One of 8 crystals that contain titanium is to be found whose mean nearest-neighbour distance is 2.72 Å, to within 0.02 Å. rev-vdW-DF2 calculations in VASP treat one candidate at a time.

The table lists the known mean atomic mass of each candidate.

```
candidate	structure	mean atomic mass (u)
TiSn2Se5S	P3m1	79.13
TiCuAg2	P3m1	81.79
TiSe	NiAs type	63.42
TiSi5SnC5	P3m1	30.59
Ti2TeSeS2	P3m1	61.07
TiSn4Se2S8	P3m1	62.48
TiTaPb2O6	P4/mmm	73.92
TiSe3	P2_1/m	71.20
```

The choice uses a trend from earlier results for crystals that contain titanium: where the mean atomic mass is higher, the mean nearest-neighbour distance is mostly larger. First candidate: TiTaPb2O6, with 2.15 Å. Since the value is too low, the next candidate has a higher mean atomic mass: TiCuAg2, with 81.79 u. Result: 2.73 Å. With this result the target 2.72 Å is met, and this crystal is the answer.